Which biaxial strain in the (001) plane gives Fe7Co5Ni2 (P2/m) a density of 8.35 g/cm³, within 0.01 g/cm³? To find out, we ran PET-OMat-S calculations in UPET at several settings. We were able to run the calculations at -1, 0, +1 and +2 %, and at no other settings.

The initial setting is 0 %, and it gives 8.31 g/cm³.

With the value too low, the choice of the next setting follows from the fact that stretching a crystal usually lowers its density. Accordingly, -1 % is tried next, and it yields 8.35 g/cm³. The search is therefore complete after two runs.